We have 8 crystals of space group Cmcm. We look for one with an effective hole mass of 0.239 mₑ, within 0.040 mₑ. Each candidate is calculated separately with rev-vdW-DF2, using VASP. Start with what is known. Earlier calculations give the following band gaps for the candidates.

| candidate | band gap (eV) |
|---|---|
| PbS | 1.06 |
| CuBiTeCl2 | 1.20 |
| SnS | 0.33 |
| Ge2SbSe2I3 | 0.51 |
| GeS | 0.42 |
| InBr | 1.12 |
| B3PN2 | 0.62 |
| AlInBN3 | 1.20 |

Earlier results for crystals of space group Cmcm show that those with a larger band gap mostly have a larger effective hole mass. We use this to choose the next candidate.

The search begins with AlInBN3, which gives 0.900 mₑ. We are too high. A crystal with a smaller band gap should help. B3PN2 has 0.62 eV and gives 0.223 mₑ. This crystal meets the target of 0.239 mₑ. We stop after two runs.